Among 9 crystals that contain zinc, we look for a minimum direct gap of 1.52 eV, within 0.05 eV, and run LDA in FLEUR MaX-R8.1 on one candidate at a time. The structures come from a prior relaxation with rev-vdW-DF2.

The following table lists the mean atomic mass, known beforehand for every candidate.

```json
[
  {"candidate": "ZnPbSe2 (P3m1)", "mean atomic mass (u)": 108},
  {"candidate": "ZnSnSeS (R3m)", "mean atomic mass (u)": 74},
  {"candidate": "ZnGeO2 (P4/nmm)", "mean atomic mass (u)": 43},
  {"candidate": "ZnCl2 (R-3m)", "mean atomic mass (u)": 45},
  {"candidate": "ZnI2 (R-3m)", "mean atomic mass (u)": 106},
  {"candidate": "Zn3Se2S (P4/nmm)", "mean atomic mass (u)": 64},
  {"candidate": "ZnGeO2 (P4mm)", "mean atomic mass (u)": 43},
  {"candidate": "ZnPbSeS (P3m1)", "mean atomic mass (u)": 96},
  {"candidate": "ZnSnO2 (P4/nmm)", "mean atomic mass (u)": 54}
]
```

The choice follows a trend in earlier results for crystals that contain zinc: a higher mean atomic mass usually comes with a smaller minimum direct gap.

Our first calculation, on ZnGeO2 (P4mm), returns 2.04 eV. Since the value lies above the target, we choose a higher mean atomic mass and calculate ZnSnO2 (54 u), which gives 1.50 eV. That matches the target of 1.52 eV, and the search stops after two runs.